## Search among crystals that contain oxygen for a target density

The density was to come to 2.22 g/cm³, within 0.10 g/cm³, for one of 13 crystals that contain oxygen. The candidates were calculated singly with PBE in the unnamed plane-wave code.

The table below lists the known mean atomic mass of each candidate.

```
candidate	structure	mean atomic mass (u)
Al2O	antifluorite	23.3
Sr3Ti2O3	P6/mmm	50.8
MgZn4O	I4/m	50.3
InBiO	P4/mmm	113.3
HfSi3O8	P1	32.6
V2O3	R-3c	30.0
GaO3	Im-3m	29.4
Be3Se2O	P-62m	33.5
LiAl2O3	P-3m1	18.2
MnO	P6_3/mmc	35.5
Al3O4	R-3m	20.7
SiO2	P4_32_12	20.0
YZr2O2	P6/mmm	60.7
```

Earlier results for crystals that contain oxygen showed that those with a higher mean atomic mass mostly had a higher density. This guided the choice of candidates.

1. The calculation for V2O3, taken first, gave 5.12 g/cm³.
2. Since the value exceeded the target, LiAl2O3, with its lower mean atomic mass of 18.2 u, was taken next, giving 2.07 g/cm³.
3. From the last two results, a linear estimate placed the target near a mean atomic mass of 18.8 u. The candidate closest to this, SiO2 with 20.0 u, gave 2.18 g/cm³.

This crystal met the target within the tolerance, so the search ended here.